Among 10 crystals that contain gallium, a Debye temperature of 376 K, within 10 K, is sought. Each candidate is calculated in turn with PBEsol in VASP.

Known mean atomic mass of the candidates:

| candidate | mean atomic mass (u) |
|---|---|
| Ga4InAs5 (I-4) | 76.8 |
| AlGaF6 (R-3) | 26.3 |
| Ga2CuAsS2 (I-4m2) | 57.0 |
| Ca3Ga3GeSn2H3 (R3) | 53.5 |
| Ga2CuPS2 (I-4m2) | 49.7 |
| GaB3N4 (P-43m) | 19.8 |
| GaAlSb2 (P2/m) | 85.1 |
| AlGaBP3 (P3m1) | 33.4 |
| Nb2GaInO8 (P2) | 41.5 |
| Ga2AsP (Pmn2_1) | 61.3 |

Earlier results for crystals that contain gallium show that a higher mean atomic mass mostly goes with a lower Debye temperature. This guides the choice of candidates.

1. First candidate: GaB3N4. Its Debye temperature comes out as 1232 K.
2. This is too high, so the next candidate has a higher mean atomic mass: GaAlSb2, with 85.1 u. It gives 251 K.
3. Following a linear estimate, the target should lie at a mean atomic mass of about 76.8 u. No remaining crystal is closer to this than Ga4InAs5, at 76.8 u. Its result is 310 K.
4. Drawing a straight line through the two most recent results points to a mean atomic mass of roughly 67.5 u. Among the candidates left, Ga2AsP lies closest, at 61.3 u, and its calculation returned 378 K.

The result is within the tolerance. This crystal is the one sought, found after four runs.